At which pressure does the lattice parameter a of SrCaSn2O6 (P4/mmm) reach 4.028 Å, within 0.002 Å? We answer this with rigid-ion Morse calculations in LAMMPS. The available settings are 0, 1.5, 3 and 6 GPa. No other settings can be run.

First run: 6 GPa, giving 3.994 Å.
So far the result is too low. We know that pressure usually shortens the lattice parameters. This points to 1.5 GPa, which gives 4.029 Å.
That matches 4.028 Å within the tolerance, and the search is done.